At which share of Ag replaced by Cu does the volume per atom of BaAg2O2 (I4_1/amd) come to 16.1 Å³, within 0.1 Å³? I answered this with calculations using PBEsol in Quantum ESPRESSO. Only 0, 25, 50, 75 and 100 % can be used as settings.

Starting at 50 %, I obtain 17.1 Å³. The value is too high. Since one run alone does not indicate the direction, I tried 0 % next and obtained 18.1 Å³. A linear estimate from the last two points gives about 100 %, so I chose the nearest available setting, 100 %. This yields 16.1 Å³. That is close enough to the target of 16.1 Å³, and no further runs were needed.